This section describes a search for the pressure at which the calculated density of GaAlAs2 (R3m) equals 4.56 g/cm³ within 0.01 g/cm³. All runs used GFN1-xTB as implemented in tblite. Runs are available at 0, 0.5, 1 and 1.5 GPa and at no other settings.

We began at 0 GPa, which yields 4.49 g/cm³. The value obtained so far is too low. Since pressure raises the density, the next run was made at 0.5 GPa, which gives 4.52 g/cm³. The last two values, joined by a straight line, point to about 1.17 GPa. Since 1 GPa is the closest available setting, it was used next and gives 4.56 g/cm³. This lies within the tolerance, and the search ends here.

The following table gives every run mentioned above, in the sequence in which the runs were carried out.

```
pressure (GPa),density (g/cm³)
0,4.49
0.5,4.52
1,4.56
```